The question is which of 9 films that contain yttrium has a surface energy of 1.37 J/m², within 0.04 J/m². The surface energy is calculated for one candidate at a time with PET-OMAD-S in UPET. Earlier calculations already give the mean nearest-neighbour distance for every candidate. These values are collected in the following table.

| candidate | crystal structure | film | mean nearest-neighbour distance (Å) |
|---|---|---|---|
| YTeF(11-20) | R-3m | 8.2 Å | 2.5549 |
| YSn3(111) | Cu3Au type | 8.1 Å | 3.1739 |
| YMgRu(010) | Cmcm | 13.6 Å | 2.7951 |
| YSe(001) | rock salt | 14.2 Å | 2.7962 |
| Y2HfO5(001) | Cmcm | 5.4 Å | 2.0609 |
| YTi2Ga4(101) | I4/mmm | 4.2 Å | 2.6111 |
| YGa2(11-20) | P6/mmm | 6.4 Å | 2.6922 |
| LuYBiAs(11-20) | R3m | 4.2 Å | 2.7726 |
| YPbPS(110) | P4/mmm | 11.5 Å | 2.7829 |

For films that contain yttrium, those whose mean nearest-neighbour distance is larger have mostly had a surface energy that is lower, according to earlier results. That guides which candidate comes next. The calculation for YMgRu(010), the first candidate, gives 1.24 J/m². The result is below the target. I turn to a crystal with a smaller mean nearest-neighbour distance, YGa2(11-20) (2.6922 Å), which gives 1.24 J/m². The value falls short, so I move to YTi2Ga4(101), where the mean nearest-neighbour distance is smaller (2.6111 Å). It gives 1.42 J/m². Summary after three runs: the search found no crystal. With 1.37 J/m² as the target, the search rule and the results in hand place the wanted mean nearest-neighbour distance between 2.6111 Å and 2.6922 Å, and no remaining candidate has a value there. The closest result was 1.42 J/m², for YTi2Ga4(101).